Searching crystals that contain silver for a given density

The task is to find a crystal with a density of 6.5 g/cm³, within 0.2 g/cm³, among 12 crystals that contain silver. Each candidate is calculated separately with optB88-vdW in CP2K 2026.2.

The candidates and their known mean atomic masses appear in the table.

| candidate | structure | mean atomic mass (u) |
|---|---|---|
| BaAgBi | P6_3/mmc | 151.4 |
| AgW | Cmmm | 145.9 |
| KAg2PS4 | I-42m | 51.8 |
| AgF | rock salt | 63.4 |
| Ag2AsPN4 | I-4 | 47.2 |
| Al5AgWMo | P4/mmm | 65.3 |
| Li2AlAg | F-43m | 37.2 |
| MgGaAgPt | F-43m | 99.2 |
| SrAg2Ge2 | I4/mmm | 89.7 |
| Zn3Ag | P-6m2 | 76.0 |
| YAgI2F2 | R3m | 81.4 |
| LaAgO2 | R-3m | 69.7 |

Earlier work on crystals that contain silver shows a common tendency. Those with the higher mean atomic mass mostly also have the higher density. The next candidate is chosen with this in mind. A first calculation for Li2AlAg gives a density of 3.9 g/cm³. The result falls short of the target. We therefore turn to LaAgO2, whose mean atomic mass of 69.7 u is higher. Its value is 5.8 g/cm³. A linear estimate gives a mean atomic mass of about 81.7 u for the target. Of the candidates left, YAgI2F2 lies closest, at 81.4 u. It gives 5.0 g/cm³. With YAgI2F2, the search moves away from the target. The mean atomic mass clearly does not account for everything. We proceed nonetheless. Since the value is too low, the next candidate should have a higher mean atomic mass. For MgGaAgPt (99.2 u), the result is 9.8 g/cm³. The straight line through the previous two results points to a mean atomic mass of about 87.0 u. The nearest candidate left is SrAg2Ge2, whose mean atomic mass is 89.7 u. The result is 6.6 g/cm³. This lies within the tolerance. This crystal is the one that was sought.